**Tuning the minimum direct gap of Al4AsP3 (I-42m) by biaxial strain in the (001) plane**

This section describes a search for the biaxial strain in the (001) plane that brings the minimum direct gap of Al4AsP3 (I-42m) to 1.868 eV, with a tolerance of 0.004 eV. All runs use rSCAN in GPAW. Only the settings -1, -0.5, 0, +0.5 and +1 % are available for runs.

At −1 %, a value of 1.886 eV is obtained in the first run. Because the first run was placed at the end of the available range and its value was too high, the search is restricted to the settings on one side. The next run uses −0.5 %, and 1.876 eV is obtained. A straight line through the last two runs reaches the target at about −0.10 %. The nearest available setting, 0 %, is used next and gives 1.866 eV. This is within the tolerance around the target of 1.868 eV, and the search is ended after three runs.